For FeHO2 (Pnma), the biaxial strain in the (001) plane is sought at which the volume per atom equals 9.105 Å³ to within 0.010 Å³. The calculations use CHGNet 0.3.0 in the chgnet package. The runs are restricted to the settings -0.75, 0, +0.75 and +1.5 %. Intermediate values cannot be computed.

Starting at 0 %, the result is 8.944 Å³. As stretching a crystal usually gives it more volume, and the present result is too low, the setting +0.75 % lies on the appropriate side. Its run gives 9.029 Å³. A linear estimate through the two latest runs gives about +1.42 %. The run at the nearest setting, +1.5 %, yields 9.111 Å³. Since this is within the tolerance, the search is closed, having taken three runs in total.